We look among 10 films with (001) faces for an electron affinity of 1.83 eV within 0.10 eV, calculating one candidate after another with RPBE in GPAW. All structures had been relaxed with PBEsol first. Band gap for each candidate, from earlier calculations:

```
candidate     crystal structure                    film  band gap (eV)
ScAlN2(001)            I4_1/amd                   8.4 Å           1.39
TiO2(001)                     –   9 Å, O at the surface           2.56
LiI(001)              rock salt                  11.8 Å           4.57
GaAlN2(001)                   –  8 Å, Al at the surface           2.37
GeSnO4(001)              P2_1/c                   7.4 Å           0.88
GaN(001)                      –  8 Å, Ga at the surface           0.49
HfO2(001)                rutile                   8.0 Å           3.15
MgTa2O6(001)           P4_2/mnm                  18.4 Å           2.77
Ti2SeO3(001)                  –  9 Å, Se at the surface           1.60
ZrSO(001)                 P2_13                   5.7 Å           2.31
```

Guide: for films with (001) faces, earlier results show a smaller electron affinity mostly where the band gap is larger.

The first candidate is GeSnO4(001), with an electron affinity of 6.18 eV. Too high. Next is LiI(001), whose band gap is larger (4.57 eV). Result: 1.30 eV. Too low. Next is HfO2(001), whose band gap is smaller (3.15 eV). Result: 1.87 eV. The result meets 1.83 eV within the tolerance, and this crystal is the one looked for.